The question is which of 11 crystals of space group C2/m reaches a minimum direct gap of 3.398 eV, give or take 0.090 eV. Each candidate gets its own r2SCAN calculation in the unnamed plane-wave code. From earlier calculations we already know the volume per atom for every candidate. The table lists them.

| candidate | volume per atom (Å³) |
|---|---|
| Sc2Se3 | 24.3 |
| Zn3SnO4 | 11.9 |
| Sc2O3 | 12.0 |
| Sc2GaIn2N5 | 11.5 |
| Mg4HfTiO8 | 11.2 |
| Sr4NbAlO8 | 13.7 |
| ZnCd2C3N6 | 12.3 |
| ZrSiGe2O8 | 9.7 |
| Al2Ga2SnO8 | 11.1 |
| Sc4InN5 | 11.6 |
| Sc2S3 | 21.4 |

Earlier results for crystals of space group C2/m show that those with a larger volume per atom mostly have a smaller minimum direct gap. We can use that to guide the choice.

We begin with Sc2Se3 and get a minimum direct gap of 1.253 eV. Since the result is below the target, we pick Sr4NbAlO8 with its smaller volume per atom of 13.7 Å³. That gives 2.997 eV. Fitting a straight line through the last two results, we'd want a volume per atom of roughly 11.3 Å³. Mg4HfTiO8 comes closest among the rest at 11.2 Å³. It gives 3.431 eV. This one meets the target of 3.398 eV within the tolerance, which makes it the crystal we were after.